## Finding the biaxial strain in the (001) plane that gives TaN (I4_1md) a chosen minimum direct gap

For TaN (I4_1md), the question is at which biaxial strain in the (001) plane the minimum direct gap reaches 1.000 eV, within 0.020 eV. Calculations with PBE in GPAW 26.7.0 answer it one run at a time. The crystal structures used here had been relaxed beforehand with a different method, r2SCAN. The calculations can only be carried out at a fixed set of settings, namely -2, -1, 0, +1 and +2 %.

A first calculation at +2 % yields 0.689 eV. The first run already used a setting at one end of the available range, and its result came out too low. That leaves only settings on one side to try, so the next run uses +1 %. It gives 0.768 eV. A linear estimate from the last two runs puts the target near −1.9 %. The nearest setting we can use is −2 %, and it yields 1.049 eV.

The target lies between the results at −2 % and +1 %, so the next run is at 0 %, between the two. It gives 0.853 eV. The target is now enclosed by the results at −2 % and 0 %. The next step is −1 %, between them, which yields 0.950 eV. The target of 1.000 eV falls in the gap between two neighbouring settings, −2 % and −1 %. Both results stay outside the tolerance, so no setting qualifies. The best available is −2 %, giving 1.049 eV, while a straight-line estimate between the two points to about −1.5 %.